Of 16 crystals of three elements, we looked for one with a density of 4.880 g/cm³ to within 0.200 g/cm³, calculating the density with PET-OMat-S in UPET for one candidate at a time. The mean atomic mass was already known for each candidate and is listed below.

```json
[
  {"candidate": "TaV2N3 (I4/mmm)", "mean atomic mass (u)": 54.1},
  {"candidate": "Ge2SnTe3 (Immm)", "mean atomic mass (u)": 107.8},
  {"candidate": "Sn2TeS (P4/mmm)", "mean atomic mass (u)": 99.3},
  {"candidate": "VGe2B (P3m1)", "mean atomic mass (u)": 51.8},
  {"candidate": "BaAg2O2 (I4_1/amd)", "mean atomic mass (u)": 77.0},
  {"candidate": "Ni2RuSi6 (I4/mmm)", "mean atomic mass (u)": 43.0},
  {"candidate": "FeCu3Si4 (R3)", "mean atomic mass (u)": 44.9},
  {"candidate": "Sc3Ga2N5 (I4/mmm)", "mean atomic mass (u)": 34.4},
  {"candidate": "ScAuO2 (R-3m)", "mean atomic mass (u)": 68.5},
  {"candidate": "Mg3Zn2O5 (R-3m)", "mean atomic mass (u)": 28.4},
  {"candidate": "Al2GaP3 (P-3m1)", "mean atomic mass (u)": 36.1},
  {"candidate": "ZrTiAs2 (P3m1)", "mean atomic mass (u)": 72.2},
  {"candidate": "In6AgAu (R-3m)", "mean atomic mass (u)": 124.2},
  {"candidate": "Si7Ge8C (Cm)", "mean atomic mass (u)": 49.4},
  {"candidate": "Ga2In3N5 (Cm)", "mean atomic mass (u)": 55.4},
  {"candidate": "In2CuAu (P-3m1)", "mean atomic mass (u)": 122.5}
]
```

Earlier results for crystals of three elements showed that those with a higher mean atomic mass mostly had a higher density, and this guided the choice.

The first candidate was Sn2TeS, with a density of 5.627 g/cm³.

The result was above the target, so BaAg2O2 came next, at a lower mean atomic mass of 77.0 u. It gave 6.617 g/cm³.

Contrary to the rule of thumb, BaAg2O2 took the result further from the target. The mean atomic mass alone did not decide the outcome, and we continued. To bring the value down, we picked FeCu3Si4, with a lower mean atomic mass of 44.9 u, and obtained 5.989 g/cm³.

This was too high, so the next candidate had a lower mean atomic mass: Mg3Zn2O5, at 28.4 u. It gave 4.772 g/cm³.

This was the crystal being looked for, and the search ended there.